Here it is shown how the biaxial strain in the (110) plane can be found at which the mean nearest-neighbour distance of BaTe (rock salt) equals 3.400 Å to within 0.004 Å. Each run is a calculation with PBEsol in VASP 6.6.1. Calculations can be run only at the following settings: -2, -1, 0, +1 and +2 %.

A value of 3.476 Å is found in the first run, which is made at +1 %. The result obtained so far is too high. This can be corrected by using the fact that stretching a crystal usually moves its atoms apart. On that basis 0 % is chosen, giving 3.472 Å. The target has not yet been reached, although the last step went the right way. A run further on, at −1 %, gives 3.437 Å. If a straight line is drawn through the last two results, the target is reached at about −2.1 %. The run is made at the nearest available setting, −2 %, and gives 3.402 Å. The value of 3.402 Å found at −2 % lies within the tolerance, so the search is finished after four runs.